Target: a transverse speed of sound of 2.714 km/s, within 0.100 km/s, among 14 crystals that contain germanium. Candidates were calculated one by one with PBEsol in VASP. The mean nearest-neighbour distance of each candidate is already known from earlier calculations:

\begin{tabular}{lrr}
\hline
candidate & structure & mean nearest-neighbour distance (Å) \\
\hline
WGe3O8 & Immm & 1.925 \\
GeSnTeSe & R3m & 2.852 \\
CuAuGe2 & P-3m1 & 2.530 \\
Hf4SiGe3S4 & I-42m & 2.608 \\
Ni3Ge2 & P-6m2 & 2.338 \\
Ni4Si3Ge & R3 & 2.361 \\
HfGeSn2O8 & Pmmm & 2.004 \\
Si2GeSnO8 & Immm & 1.826 \\
Ti4Pt4Si3Ge & P-43m & 2.526 \\
Si2GeO6 & C2 & 1.639 \\
Si2GeSnO8 & Pmmm & 1.826 \\
SiGe6O8 & F-43m & 1.831 \\
TiGeO4 & Cmmm & 1.912 \\
Zr2Si3GeN8 & R3m & 1.916 \\
\hline
\end{tabular}

Earlier results for crystals that contain germanium suggest that the transverse speed of sound is mostly lower where the mean nearest-neighbour distance is larger, and the search uses this as a guide.

First up is CuAuGe2: its transverse speed of sound comes out at 1.714 km/s. Since the value falls short, we chose Ni3Ge2, with a smaller mean nearest-neighbour distance of 2.338 Å, and obtained 2.740 km/s. That identifies the crystal sought, and no further candidates are needed.